Problem: which of the 12 crystals of three elements has an effective electron mass of 0.163 mₑ, to within 0.030 mₑ? The effective electron mass is calculated with GLLB-SC in GPAW, one candidate at a time. All structures were first relaxed using r2SCAN.

Earlier calculations give the band gap of each candidate, listed below.

```
candidate  structure  band gap (eV)
TlBiS2          R-3m            1.3
AlInP2         I-42d            2.9
NaAuBr2         R-3m            2.2
GaAgTe2        I-42d            0.8
MgGeAs2        I-42d            1.6
Zn3Se2S       Cmc2_1            2.8
Sc2GaN3       I4/mmm            1.9
Zr3Ge3N8          R3            3.7
ZnBe2F6         C222           10.9
GaAl3As4          Cm            1.8
CaCN2           R-3m            6.7
Cd3Se2S           R3            1.7
```

For crystals of three elements, earlier results show the effective electron mass is mostly larger where the band gap is larger. That points the way.

First, MgGeAs2: 0.110 mₑ. The value is too low. Moving to a larger band gap, NaAuBr2 (2.2 eV) gives 0.302 mₑ. Since the value exceeds the target, we choose a smaller band gap: Cd3Se2S (1.7 eV), which gives 0.120 mₑ. Since the value falls short of the target, we choose a larger band gap: Sc2GaN3 (1.9 eV), which gives 0.372 mₑ. The result is too high, so a crystal with a smaller band gap comes next: GaAl3As4, with a band gap of 1.8 eV. It gives 0.166 mₑ. The result agrees with the target of 0.163 mₑ within the tolerance, so this is the crystal sought.